### Adjustment of the density of Ti2TaVS8 (Cmm2) through the biaxial strain in the (100) plane

Runs at different values of the biaxial strain in the (100) plane were performed with PBEsol in VASP 6.6.1 in order to bring the density of Ti2TaVS8 (Cmm2) to 4.26 g/cm³, within 0.01 g/cm³. The settings accessible to the calculations are restricted to 0, +0.5, +1 and +1.5 %.

The search is started at 0 %, which yields 4.33 g/cm³.
Because stretching a crystal usually lowers its density, and the current value is too high, the search was moved to +1 %. There, 4.26 g/cm³ was obtained.
Since the deviation from 4.26 g/cm³ is within the tolerance, this setting was accepted and the search was terminated after two runs.